## Locating a target maximum atomic spin moment among crystals that contain selenium

For a set of 9 crystals that contain selenium, a candidate with a maximum atomic spin moment of 1.1 μB, within 0.1 μB, was sought. The calculations were performed with GPAW with local orbitals and PBEsol, one candidate at a time.

Earlier calculations provide the density of states near the Fermi level for every candidate. These values are given below.

| candidate | structure | DOS within 0.2 eV of the Fermi level (states/eV per atom) |
|---|---|---|
| Mn2Se3 | R-3c | 0.63 |
| Fe2TeSe | Pmmn | 1.02 |
| Li3Fe3Se4 | Cm | 0.89 |
| LiFeSe2 | I4_1/amd | 1.05 |
| LiFeSe2 | P6_3mc | 0.86 |
| Mn6Zn2SeC | P4/mmm | 0.86 |
| MnHgSeS | P3m1 | 0.07 |
| FeCu2SnSe4 | I-42m | 0.43 |
| Zn2Co6SeC | P4/mmm | 1.14 |

Among crystals that contain selenium, a higher density of states near the Fermi level has been found in earlier results to go mostly with a smaller maximum atomic spin moment, and the selection was guided accordingly.

1. A value of 2.9 μB was obtained for the first candidate, FeCu2SnSe4.
2. This result is too high, so a crystal with a higher density of states near the Fermi level was chosen next: Fe2TeSe, whose density of states near the Fermi level is 1.02 states/eV per atom. It gave 1.6 μB.
3. The result lay above the target. Accordingly, a candidate with a higher density of states near the Fermi level was selected, namely Zn2Co6SeC (1.14 states/eV per atom), which gave 1.1 μB.

Agreement within the tolerance was thereby obtained, and the search among the crystals was ended after three runs.